# Search among crystals that contain beryllium for a specified band gap

The task is to find, among 11 crystals that contain beryllium, one whose band gap equals 9.5 eV within 0.2 eV. Each candidate is calculated in turn with GPAW at the PBE0@PBE level. The geometries used here had been relaxed with PBE.

The candidates are listed below together with their known mean atomic mass.

| candidate | structure | mean atomic mass (u) |
|---|---|---|
| ZnBeO2 | P3m1 | 27 |
| BeO | P4_2/mnm | 13 |
| Be3PbO4 | P-62c | 37 |
| CaBe3O4 | P-62c | 16 |
| MgBe3O4 | Cm | 14 |
| ZnBe2CdTeSe3 | Pmm2 | 70 |
| Zn3BeTe4 | Cm | 89 |
| CaBe3O4 | Amm2 | 16 |
| BaBe3O4 | P-62c | 29 |
| ZnBeO2 | I-42d | 27 |
| BeCd2HgTe4 | Pm | 118 |

Among crystals that contain beryllium, those with a higher mean atomic mass have mostly been found to have a smaller band gap. The choice is guided accordingly.

A first calculation is made for CaBe3O4 (P-62c), giving 6.2 eV. As the value lies below the target, BeO is selected, having a lower mean atomic mass of 13 u. It gives 9.6 eV. The crystal looked for is thus identified, its result matching the target of 9.5 eV.